We want a crystal with an effective electron mass of 1.08 mₑ, to within 0.03 mₑ, from a list of 12 crystals that contain yttrium. The calculations, with PBEsol in the unnamed code, go one candidate at a time. For each of the candidates, the band gap is known from previous calculations:

| candidate | structure | band gap (eV) |
|---|---|---|
| YSc2In3N6 | Imm2 | 0.50 |
| YGaCO | P6_3mc | 1.64 |
| YAl4Ga4InN10 | Pm | 1.15 |
| YSc2Ga2N5 | R-3m | 0.89 |
| Y2BiSb3Br2O8 | I4mm | 0.67 |
| YSc2In2N5 | P-1 | 1.41 |
| Y2ScCuAg2O6 | C2 | 2.34 |
| LiYS2 | I-42d | 2.83 |
| LuYAl2O6 | I-42m | 3.76 |
| LuYO3 | Cm | 3.80 |
| LaY2AlO6 | P3m1 | 3.19 |
| LuY2ScO6 | Cm | 3.90 |

In earlier results for crystals that contain yttrium, the band gap and the effective electron mass have mostly risen together, so that a larger band gap meant a larger effective electron mass. The search follows this trend.

The first candidate is LuY2ScO6, whose effective electron mass comes out at 1.50 mₑ.

The result is above the target. Turning to a crystal with a smaller band gap, we pick Y2ScCuAg2O6 (2.34 eV) and get 0.66 mₑ.

A linear estimate from the two latest results suggests a band gap of roughly 3.12 eV. Among those not yet tried, LaY2AlO6 is nearest, with 3.19 eV. Its result is 0.58 mₑ.

The result for LaY2AlO6 moved away from the target, against the rule of thumb, so the band gap is not all that counts. The search goes on. Since the value falls short, the search moves to LuYO3, whose band gap of 3.80 eV is larger. It gives 1.06 mₑ.

This result is within the tolerance, and so this crystal is the answer to the search.